This entry finds the biaxial strain in the (010) plane at which the strain normal to the plane of Y2HSe2I (Pmm2) reaches 1.0 %, within 0.1 %. Calculations with PBEsol in Quantum ESPRESSO supply each value. Runs are possible at -3, -1.5, +1.5 and +3 % only.

A first run at +1.5 % returns -0.4 %.

So far the result is too low, and a crystal that is stretched in a plane usually gets thinner across it. The next run therefore uses -1.5 % and yields 0.4 %.

A linear estimate from the last two runs puts the target near -3.7 %. The run at -3 %, the closest setting available, gives 1.0 %.

This lies within the tolerance, so the search stops here.